Search for a target effective hole mass among crystals that contain antimony

The search seeks, among 10 crystals that contain antimony, one with an effective hole mass of 0.923 mₑ to within 0.030 mₑ, calculating each candidate in turn with r2SCAN+D4 in the unnamed code.

From earlier calculations, the candidates have the following band gaps.

```
candidate          band gap (eV)
BiSbAsPO8 (Pm)              3.99
Li4CuAgSb2 (R3m)            0.73
Al4SbAs2P (R3m)             0.72
Sb2Te3 (R-3m)               0.35
Al2Ga3SbAs4 (R3m)           0.47
Al4BiSbAs2 (R3m)            0.35
BiSbSe3 (R3m)               0.44
CaMg2Sb2 (P-3m1)            1.18
BiSbP2O8 (Pm)               4.36
Bi3SbTe3Se3 (R3m)           0.55
```

For crystals that contain antimony, earlier results indicate that the effective hole mass mostly rises with the band gap: a larger band gap usually means a larger effective hole mass. This informs the selection.

1. For Al4SbAs2P, the first candidate, the effective hole mass comes out as 0.285 mₑ.
2. Since the value is too low, BiSbAsPO8 follows, with its larger band gap of 3.99 eV. The result is 0.928 mₑ.

The target is reached with BiSbAsPO8, at 0.928 mₑ, after two runs.